Finding the share of Zr replaced by Al that gives Zr (fcc) a chosen density

The question is which share of Zr replaced by Al brings the density of Zr (fcc) to 5.3 g/cm³, within 0.2 g/cm³. Calculations with PBEsol in VASP 6.6.1 answer it. The available settings are 0, 25, 50, 75 and 100 %. No others can be run.

First setting: 25 %. Result: 6.2 g/cm³. Too high. A probe at 75 % is needed to find the direction. It yields 4.2 g/cm³. A straight line through the last two results points to roughly 48 %. The next run uses 50 %, the nearest setting. It yields 5.2 g/cm³. This matches the target within the tolerance. The search ends here.